## Finding a crystal with a given density among crystals of three elements

Which of 12 crystals of three elements comes to a density of 5.370 g/cm³, within 0.200 g/cm³, is found by calculating the candidates one after another with rVV10 in VASP 6.6.1. The mean atomic mass of every candidate is already known and is listed in the table below.

| candidate | structure | mean atomic mass (u) |
|---|---|---|
| WMoTe4 | P-3m1 | 131.70 |
| NbWSe4 | P-6m2 | 98.77 |
| Ga2TeSe2 | R-3m | 85.00 |
| TiAl3N4 | P-43m | 23.11 |
| B2AsN | P-6m2 | 27.64 |
| FePS3 | C2/m | 36.60 |
| MgSnO2 | P4mm | 43.75 |
| Sb2TeSe | P3m1 | 112.52 |
| InB2N3 | R32 | 29.74 |
| Sc2PbTe4 | R-3m | 115.36 |
| Ag2ICl | Amm2 | 94.52 |
| HfTiS6 | Pm | 52.34 |

Previous results for crystals of three elements point to a pattern. Those with a higher mean atomic mass tend to have a higher density, and this pattern steers the search.

We start with WMoTe4. Its density is 8.172 g/cm³. Too high, so we move to a lower mean atomic mass. The choice is HfTiS6, whose mean atomic mass is 52.34 u, and its result is 4.329 g/cm³. A straight line through the last two results puts the target at a mean atomic mass of about 73.84 u. Of the candidates left, Ga2TeSe2 comes nearest (85.00 u), and it gives 5.665 g/cm³. After three runs, the search comes up empty. The results point to a mean atomic mass somewhere between 52.34 u and 85.00 u for the wanted crystal, but no remaining candidate has one there. The nearest was Ga2TeSe2, at 5.665 g/cm³.